Search over biaxial strain in the (0001) plane for a chosen maximum zone-centre phonon frequency without LO shift of MnFe2 (CdI2 type)

Calculations with LDA in VASP 6.6.1 are used to find the biaxial strain in the (0001) plane at which MnFe2 (CdI2 type) has a maximum zone-centre phonon frequency without LO shift of 297.90 cm⁻¹, within 0.40 cm⁻¹. Runs are available only at the following settings: -4.5, -3, -1.5 and 0 %.

Starting at 0 %, the run returns 303.19 cm⁻¹. With the first run at an end of the range and its value too high, only one direction is left to explore. The workflow continues with -3 %: 298.07 cm⁻¹. This is within the tolerance of the target, and the search ends after two runs.